I wanted to know at which strain along [001] under uniaxial stress the mean nearest-neighbour distance of ZrHfO4 (Pmmn) reaches 2.066 Å, within 0.001 Å. I answered this with calculations using PET-OMat-S in UPET 0.3.1. Only the settings -0.8, 0, +0.8 and +1.6 % are open to calculation here.

At 0 %, the first run gives 2.069 Å.
That is too high, and one run does not show which way to go, so I made a second run at +0.8 %. It gives 2.066 Å.
With this result the search is finished, after two runs in total.